## Picking a crystal by shear modulus from crystals that contain copper

Among 12 crystals that contain copper, I want the one whose shear modulus comes to 48 GPa within 2 GPa. The shear modulus is calculated with PET-MAD-S 1.6 in UPET 0.3.1, candidate by candidate.

I collect the volume per atom of each candidate from earlier calculations in the table below.

```
candidate      structure  volume per atom (Å³)
CuAg5Sn2            Pmm2                18.088
Cu3Ag3Sn2             Pm                16.508
Al4CuMo           I4/mmm                17.479
MgCuP             P4/nmm                14.878
Cu4IBr3            P-43m                23.707
GaCuSe2            I-42d                21.882
Cu2HgSiSe2S2        Fmm2                20.869
Cu3Au2PdSn6           R3                20.358
CuAuSn8             C222                24.799
AlGaCuSe4            I-4                23.623
ScZr2HfCu4Si8       I4mm                15.383
ZnCu2SiSe3S           P1                20.289
```

In earlier results for crystals that contain copper, volumes per atom and shear moduli mostly move in opposite directions, a larger volume per atom with a lower shear modulus. That guides which candidate I try.

For Cu3Ag3Sn2, the first candidate, the shear modulus is 24 GPa.

Too low, so next a crystal with a smaller volume per atom: MgCuP, at 14.878 Å³. It gives 48 GPa.

This is the crystal sought. Search finished after two runs.